Target: a density of 4.29 g/cm³, within 0.07 g/cm³, among 12 crystals that contain zirconium. Candidates are run one by one with rigid-ion Morse in LAMMPS 22 Jul 2025.

Already available for all candidates is the mean atomic mass:

```
candidate             mean atomic mass (u)
SrSc2ZrO6 (P4/mmm)                    36.5
ZrSiO4 (Cmmm)                         30.6
ZrSi3O8 (P2/m)                        25.3
Mg4ZrSnO8 (P2/m)                      31.1
MgZr2O5 (Cmcm)                        35.8
ZrSnO4 (I4_1/amd)                     45.7
SrCaZr2O6 (Imm2)                      40.6
Ba4Zr3SnO12 (P4/mmm)                  56.7
Sc4ZrTi2O12 (R-3)                     29.4
ZrSnO4 (Cmmm)                         45.7
Zr2SiGeO8 (C2/m)                      34.3
ZrSiGeO6 (P2)                         32.0
```

Earlier results for crystals that contain zirconium show that those with a higher mean atomic mass mostly have a higher density. This guides the choice here.

The search starts with Mg4ZrSnO8, which gives 4.53 g/cm³. The result exceeds the target, so the search moves to a lower mean atomic mass: Sc4ZrTi2O12 (29.4 u) yields 4.28 g/cm³. This crystal is the one looked for, found after two runs.